Setting the biaxial strain in the (001) plane for a given density of Ti2Ni2Si3Ge (Pm)

This page records a search for the biaxial strain in the (001) plane that gives Ti2Ni2Si3Ge (Pm) a density of 5.292 g/cm³, within 0.008 g/cm³. All runs were made with PET-OMat-S in UPET 0.3.1. Only the settings 0, +1, +2 and +3 % can be used for the runs.

The search is started at +1 %, where 5.399 g/cm³ results.

It is known that stretching a crystal usually lowers its density. With the current value too high, the search was therefore moved to +2 %, which gave 5.346 g/cm³.

The linear estimate from the last two runs is about +3.0 %. At +3 %, the closest setting available, 5.297 g/cm³ is obtained.

With this, the target of 5.292 g/cm³ is met within the tolerance, and the search is ended.

The runs are summarised below in the order in which they were made.

| strain (%) | density (g/cm³) |
|---|---|
| 1 | 5.399 |
| 2 | 5.346 |
| 3 | 5.297 |